Goal: an in-plane stress of 2.5 GPa (tolerance 0.2 GPa) for Zn3AlInO6 (R3m), by adjusting the biaxial strain in the (0001) plane. Method: PET-OMat-S in UPET 0.3.1. I can only run calculations at the following settings: -1, -0.5, +0.5 and +1 %.

I began with a run at +0.5 %, which gave 1.2 GPa.

The value so far is too low. Since more stretching needs more tensile stress, I moved to +1 %, which gave 2.4 GPa.

At +1 % I obtained 2.4 GPa, which meets the target. In total I needed two runs.